The task is to find, among 12 crystals of space group Cm that contain phosphorus, one with a bulk modulus of 128.9 GPa to within 4.0 GPa. Candidates are calculated one by one with PET-MAD-S 1.6 in UPET.

The table below lists the formation energy for each candidate, taken from earlier calculations.

```json
[
  {"candidate": "AlGa4InAs2P4", "formation energy (eV/atom)": -0.49},
  {"candidate": "AlGaIn4P6", "formation energy (eV/atom)": -0.44},
  {"candidate": "WMoP3N", "formation energy (eV/atom)": -0.28},
  {"candidate": "In7AsP6", "formation energy (eV/atom)": -0.37},
  {"candidate": "Al6As3P2N", "formation energy (eV/atom)": -0.64},
  {"candidate": "Al6GaAs6P", "formation energy (eV/atom)": -0.61},
  {"candidate": "Ta2Nb4AsP5", "formation energy (eV/atom)": -1.03},
  {"candidate": "Ga3In2P5", "formation energy (eV/atom)": -0.44},
  {"candidate": "AlIn2As2P", "formation energy (eV/atom)": -0.46},
  {"candidate": "Al5In2Sb3AsP3", "formation energy (eV/atom)": -0.40},
  {"candidate": "AlIn2AsP2", "formation energy (eV/atom)": -0.47},
  {"candidate": "Al3Ga3P2N4", "formation energy (eV/atom)": -0.79}
]
```

In earlier results for crystals of space group Cm that contain phosphorus, those with a higher formation energy have mostly shown a lower bulk modulus. The search makes use of this.

1. Starting with AlIn2AsP2, one obtains 65.7 GPa.
2. The value lies below the target, so Al3Ga3P2N4, whose formation energy of −0.79 eV/atom is lower, is calculated next, giving 147.6 GPa.
3. The straight line through the two most recent results meets the target at a formation energy of about −0.72 eV/atom. Nearest of the rest is Al6As3P2N, at −0.64 eV/atom, with a result of 82.4 GPa.

The formation energy of the wanted crystal should lie between −0.79 eV/atom and −0.64 eV/atom, on the evidence of the results so far and the rule behind the search. No untried candidate is to be found there, so the search stopped after three runs. The nearest result was 147.6 GPa, for Al3Ga3P2N4.